Adjusting pressure to reach a given elastic constant C12 in GaAs (zinc blende)

At which pressure does GaAs (zinc blende) have an elastic constant C12 of 47.5 GPa, within 1.0 GPa? This is determined with PET-OMAD-S calculations in UPET. The answer must come from runs at 0, 2, 4 and 6 GPa, since these are the only settings that can be computed.

The search begins at 6 GPa, with a result of 76.1 GPa.

The first run already used a setting at the end of the range, and its value came out too high. That leaves only the settings on one side of it, so the next run uses 4 GPa. It gives 66.7 GPa.

The last two runs, joined by a straight line, meet the target at roughly -0.1 GPa. The next run is at 0 GPa: 46.9 GPa.

With this result inside the tolerance, the search ends. It took three runs.